## Dependence of the electron affinity of WTe2 (P6_3/mmc) on number of layers

The aim was to find the number of layers that brings the electron affinity of WTe2 (P6_3/mmc) to 3.960 eV, within 0.008 eV. The calculations used rev-vdW-DF2 in VASP 6.6.1. Only the settings 1, 2, 3 and 4 layers can be computed.

We started at 1 layer and obtained 3.790 eV. Starting at the limit of the range, the first run gave too low a value. The remaining settings all lie on one side of it. Of these, 2 layers comes next. Its run gives 3.845 eV. Since the last step moved toward the target without reaching it, we went on to 4 layers. This gave 3.956 eV. This lies within the tolerance of the target value. No further runs are needed.

A complete record of the runs, in the order in which they were made, is given in the table below.

```
layers	electron affinity (eV)
1	3.790
2	3.845
4	3.956
```